## Searching among sheets that contain indium for a given minimum direct gap

Our task is to find, among 9 sheets that contain indium, a crystal whose minimum direct gap is 1.061 eV, within 0.030 eV. Each candidate is calculated in turn with PBE+D3(BJ), using Quantum ESPRESSO. Below is the mean nearest-neighbour distance of each candidate, taken from earlier calculations.

| candidate | form | mean nearest-neighbour distance (Å) |
|---|---|---|
| GaInS2 | parallel, S over Ga | 2.4457 |
| InClO | 2 layers | 2.2786 |
| InSe | turned 180°, Se over a hollow | 2.6598 |
| InCuP2Se6 | 2 layers | 2.2797 |
| InCuTe2 | 3 layers | 2.7940 |
| GaInSe2 | turned 180°, Se over Se | 2.5735 |
| GaInSeS | turned 180°, Se over a hollow | 2.5135 |
| GaInO2 | single layer | 2.0388 |
| InSbSe3 | single layer | 2.7705 |

For sheets that contain indium, earlier results suggest that mean nearest-neighbour distance and minimum direct gap mostly move in opposite directions. A candidate with a larger mean nearest-neighbour distance is therefore likely to have a smaller minimum direct gap, and we choose accordingly. We begin with GaInS2, for which the calculation gives 1.456 eV. Too high, then, and so the next candidate should have a larger mean nearest-neighbour distance. We take GaInSe2 (2.5735 Å) and find 1.243 eV. A linear estimate from the last two results points to a mean nearest-neighbour distance of about 2.6827 Å. Of those left, InSe is nearest at 2.6598 Å. It gives 1.050 eV. This crystal meets the requirement, which completes the search.